At which strain along [0001] under uniaxial stress does Ti3V2Ge3 (P6_3/mcm) attain a volume per atom of 15.487 Å³ within 0.020 Å³? I address this question with PBE in CP2K. Only the settings -1.6, -0.8, 0, +0.8 and +1.6 % could be computed, so the answer has to be chosen from among them.

My first run, at 0 %, gives 15.291 Å³. At this point my result was too low. It is known that stretching a crystal usually gives it more volume, so the next setting I chose was +0.8 %, and it yielded 15.386 Å³. From a linear estimate based on the last two runs, I expect the target near +1.65 %. I run the closest available setting, +1.6 %, and obtain 15.482 Å³. The result agrees with 15.487 Å³ within the tolerance, which concluded the search. In total I made three runs.

The table below lists all runs described above, in the order in which I performed them.

```
strain (%)  volume per atom (Å³)
0                         15.291
0.8                       15.386
1.6                       15.482
```